One of 14 crystals that contain tin is to be found whose minimum optical phonon frequency is 62.5 cm⁻¹, to within 3.0 cm⁻¹. r2SCAN calculations in the unnamed code treat one candidate at a time.

Known bulk moduli of the candidates, from earlier calculations:

\begin{tabular}{lrr}
\hline
candidate & structure & bulk modulus (GPa) \\
\hline
Nb2SnC & P6\_3/mmc & 171 \\
Sr4GeSnO8 & C2/m & 130 \\
NiCuSn & P3m1 & 104 \\
Sn2SeS3 & R-3m & 43 \\
Ac2ZnSn & Heusler & 47 \\
InAuPdSn & P3m1 & 101 \\
SnO2 & Pbcn & 200 \\
YSn3 & Cu3Au type & 63 \\
AgPdSnSb & P3m1 & 78 \\
YMgGaSnN4 & Pm & 133 \\
NiPdSn2 & P-3m1 & 121 \\
Al7Sn & P4/mmm & 78 \\
Sr2SnBiP2 & P4mm & 45 \\
Mg2SnO4 & spinel & 158 \\
\hline
\end{tabular}

The choice uses a trend from earlier results for crystals that contain tin: where the bulk modulus is higher, the minimum optical phonon frequency is mostly higher.

Starting with Sr4GeSnO8, the calculation gives 70.4 cm⁻¹.

To lower the result, the next crystal has a lower bulk modulus: NiPdSn2, 121 GPa, giving 131.7 cm⁻¹.

Here the rule of thumb fails: NiPdSn2 moved the result away from the target. Bulk modulus is not the whole story. The search goes on. Since the value is too high, the next candidate has a lower bulk modulus: Sn2SeS3, with 43 GPa. Result: 59.7 cm⁻¹.

This is the crystal sought, and the search stops here after three runs.